Searching crystals that contain gold for a target Drude plasma energy

This search looks among 8 crystals that contain gold for one whose Drude plasma energy equals 8.523 eV, within 0.100 eV. Candidates are calculated one after the other with r2SCAN in VASP 6.6.1.

Previous calculations have determined the Fermi velocity of each candidate. These values are collected in the table below.

| candidate | structure | mean Fermi velocity (×10⁵ m/s) |
|---|---|---|
| La2CuAu | P4/mmm | 4.63 |
| Li3Au | Fm-3m | 7.68 |
| MgAu | P4/nmm | 9.69 |
| AgAu2Sn | P4/mmm | 10.41 |
| Ag2AuSn | P-6m2 | 12.07 |
| Cu2AgAu | I4/mmm | 11.70 |
| CuAu | P4/mmm | 11.73 |
| InAg2Au | P4/mmm | 12.36 |

In earlier results for crystals that contain gold, the Drude plasma energy mostly rises with the Fermi velocity, so that a higher Fermi velocity goes with a higher Drude plasma energy. The candidates are chosen accordingly. The first calculation is for MgAu. Its Drude plasma energy comes out as 7.758 eV. Since the value is too low, a candidate with a higher Fermi velocity is chosen next. This is Cu2AgAu, whose Fermi velocity is 11.70 ×10⁵ m/s, and its result is 8.509 eV. With this result inside the tolerance, the crystal is identified, and the workflow stops after two runs.